We want to find, among 14 crystals that contain lanthanum, a crystal with a Young's modulus of 332.04 GPa, allowing 8.00 GPa either way. The Young's modulus is calculated for one candidate after another with SevenNet-l3i5 in SevenNet. Here is the mean nearest-neighbour distance for each candidate, as found in earlier calculations.

```
candidate            mean nearest-neighbour distance (Å)
LaS (rock salt)                                   2.9396
LaTe (rock salt)                                  3.2459
La2YAlO6 (Pm)                                     2.0531
La2MnFeSi2 (P-4m2)                                2.5871
La3TiO6 (P-62m)                                   2.1300
LaFe3Si2 (P6/mmm)                                 2.4842
La2LuYO6 (P3m1)                                   2.3151
La3InO (Pm-3m)                                    2.7689
La2TiZnO6 (Fm-3m)                                 2.1161
LaMoSb3 (Pbcm)                                    2.9493
La3ScGe3 (P-6m2)                                  2.9890
LaCr2B6 (Immm)                                    1.9772
La2Hf2O7 (Cmc2_1)                                 2.1218
La3TiAl2O9 (P4/mmm)                               2.0670
```

For crystals that contain lanthanum, earlier results suggest that a larger mean nearest-neighbour distance usually goes with a lower Young's modulus. This helps us decide which candidate to try.

The first candidate is La2TiZnO6, and its Young's modulus comes out as 145.63 GPa. We are below the target, so we go to LaCr2B6, whose mean nearest-neighbour distance of 1.9772 Å is smaller. This gives 334.88 GPa. This crystal matches the target closely enough, and the search is complete.